# Tuning the density of BN (P6_3/mmc) through the biaxial strain in the (0001) plane

Which biaxial strain in the (0001) plane puts the density of BN (P6_3/mmc) at 2.51 g/cm³, allowing 0.02 g/cm³ either way? Runs with LDA in SIESTA provide the answer. The calculations could be run only at -4.5, -3, -1.5 and 0 %.

The first run, at 0 %, gives 2.41 g/cm³. A known effect guides the next step: stretching a crystal usually lowers its density. The value so far is too low. So the search moves to -1.5 %. That run gives 2.48 g/cm³. The change went the right way without arriving. So the next run moves on to -4.5 %. It returns 2.65 g/cm³. Between -4.5 % and -1.5 %, the value crosses the target. The next step is -3 %, within that interval. It returns 2.56 g/cm³. The target of 2.51 g/cm³ sits between two neighbouring settings, -3 % and -1.5 %. Both results stay outside the tolerance. So the search ends without a hit. The closest result belongs to -1.5 %: 2.48 g/cm³. A straight line between the two points meets the target at about -2.1 %.